To find a crystal with a maximum zone-centre phonon frequency without LO shift of 168.68 cm⁻¹, within 9.00 cm⁻¹, among 14 crystals that contain tellurium, we calculate the maximum zone-centre phonon frequency without LO shift of the candidates one by one, with PBE in VASP.

The table below gives the mean nearest-neighbour distance of the candidates, as found in earlier calculations.

| candidate | structure | mean nearest-neighbour distance (Å) |
|---|---|---|
| Cd3Hg2Te4Se | I-4m2 | 2.82 |
| ZnPb2Te2S | P3m1 | 2.80 |
| ScCuTe2 | P3m1 | 2.67 |
| In2TeC | R3m | 2.39 |
| ZnHgSiTe4 | I-4 | 2.62 |
| K6ZnTe4 | P6_3mc | 3.18 |
| TeS3 | Im-3m | 2.76 |
| GaInTeSe | Ima2 | 2.73 |
| CuAg2TeS3Br | Cm | 2.41 |
| LaCuTeO | P4/nmm | 2.54 |
| InTe | I4/mcm | 3.05 |
| Ge2SnTeSe2 | P3m1 | 2.80 |
| MgZnTe2 | Pmc2_1 | 2.71 |
| ZnCdTe2 | Pmn2_1 | 2.72 |

Among crystals that contain tellurium, a larger mean nearest-neighbour distance has mostly gone with a lower maximum zone-centre phonon frequency without LO shift in earlier results. We use this to decide which candidate to try. For ZnHgSiTe4, the first candidate, the maximum zone-centre phonon frequency without LO shift is 341.29 cm⁻¹. That is too high, so we turn to a crystal with a larger mean nearest-neighbour distance: InTe, whose mean nearest-neighbour distance is 3.05 Å. It gives 175.83 cm⁻¹. So this is the crystal in question, and no further candidates need to be checked.